## Search among crystals of three elements for a target effective electron mass

Among 12 crystals of three elements, a crystal with an effective electron mass of 0.460 mₑ, to within 0.040 mₑ, was sought. Candidates were calculated one after another with PBE, using SIESTA 5.4.2. For each candidate, the band gap obtained in earlier calculations is listed in the table that follows.

| candidate | band gap (eV) |
|---|---|
| NaNO2 (Imm2) | 2.398 |
| Si5GeC6 (P3m1) | 1.684 |
| Zn3CdO4 (Pm) | 0.433 |
| Al5In2P7 (R3m) | 1.202 |
| Li3PSe4 (I-42m) | 1.851 |
| ScInF6 (P-3m1) | 3.351 |
| MgZn5O6 (Cm) | 1.227 |
| YGaN2 (P3m1) | 1.129 |
| Ga3InN4 (Pm) | 0.814 |
| Li2HCl (P4/mbm) | 2.844 |
| GaInP2 (P-4m2) | 0.847 |
| Zn3CdO4 (P-43m) | 0.449 |

Earlier work on crystals of three elements had shown a general tendency for a larger band gap to accompany a larger effective electron mass, and the search followed this tendency.

Starting with Ga3InN4, the calculation gave 0.098 mₑ. The value lay below the target, so the search moved to a larger band gap. For Al5In2P7, with 1.202 eV, the calculation gave 0.364 mₑ. By a linear estimate from the two latest results, the target corresponds to a band gap of about 1.342 eV. The closest remaining candidate, MgZn5O6 at 1.227 eV, yielded 0.195 mₑ. Contrary to the rule of thumb, the calculation for MgZn5O6 led away from the target. The band gap was therefore not a complete guide. To raise the result, a candidate with a larger band gap was selected, namely Si5GeC6 (1.684 eV). It gave 0.452 mₑ. The crystal was therefore the one sought, and the search concluded.